We wish to determine the shear strain between [001] and [100] for which TiVSi2Ge2 (F222) has a mean nearest-neighbour distance of 2.5299 Å, allowing a tolerance of 0.0007 Å. Each trial is a calculation with PBEsol, carried out in GPAW 26.7.0. The admissible settings for a run are 0, +1.12, +2.25 and +3.38 %. No other values can be treated.

The calculation at 0 %, our starting point, gives 2.5373 Å. The first run was made at the extreme setting, and the value obtained is too high. Only settings on one side remain, so +1.12 % is taken next. It gives 2.5352 Å. A straight line through the last two runs reaches the target at about +3.9 %. The nearest available setting is +3.38 %, which gives 2.5238 Å. A linear estimate from the last two results places the target near +2.2 %. We therefore run at +2.25 %, the nearest setting available, and obtain 2.5295 Å. The result therefore meets the target within the tolerance. In total, four runs were needed.